Which of the crystals of space group P4/mmm has the wanted density?

We search 8 crystals of space group P4/mmm for a density of 5.72 g/cm³, within 0.05 g/cm³, calculating one candidate at a time with CHGNet 0.3.0 in the chgnet package.

The table lists the mean atomic mass of each candidate, which we already know.

```
candidate  mean atomic mass (u)
Ba2NbRuO6                 56.46
Sr2TiSnO6                 43.78
Ba2ScNbO6                 50.85
Pb2TeS                   143.51
Sr2HfSnO6                 56.84
Sr2ZrSnO6                 48.12
ScAlN2                    24.99
KRuSn2O6                  47.36
```

Earlier results on crystals of space group P4/mmm point to a trend: where the mean atomic mass is higher, the density is mostly higher. This trend guides the choice.

We begin the search with ScAlN2 and obtain 4.08 g/cm³. The result falls short, so we pick Sr2HfSnO6, whose mean atomic mass is higher at 56.84 u. We obtain 6.70 g/cm³. A linear estimate from the last two results points to a mean atomic mass of about 44.93 u. We take Sr2TiSnO6, at 43.78 u the closest remaining candidate, and obtain 5.54 g/cm³. The last two results, on a straight line, place the target at a mean atomic mass near 45.81 u. KRuSn2O6 lies closest with 47.36 u and gives 5.92 g/cm³. With a target of 5.72 g/cm³, the results and the search rule bound the mean atomic mass below by 43.78 u and above by 47.36 u. No untried candidate lies within these bounds, so the search stops after four runs without a result. The closest result is that of Sr2TiSnO6, 5.54 g/cm³.